**Finding the share of Ga replaced by In at which AgGaS2 (R-3m) reaches a chosen maximum zone-centre vibration frequency**

This section shows how the share of Ga replaced by In needed for a maximum zone-centre vibration frequency of 383.56 cm⁻¹ in AgGaS2 (R-3m) can be found by calculation. We accept a deviation of 1.00 cm⁻¹ and use r2SCAN in the unnamed code. In the present case, a calculation can be run at 0, 33.3, 66.7 and 100 % only.

The first run, at 33.3 %, gives 392.98 cm⁻¹. The value is above the target, but one run alone does not show which way to move. A second run at 100 % yields 376.88 cm⁻¹. A straight line through the last two results reaches the target at about 72 %. The nearest available setting is 66.7 %, which gives 384.09 cm⁻¹. This is within the tolerance of the target, so the search ends here after three runs.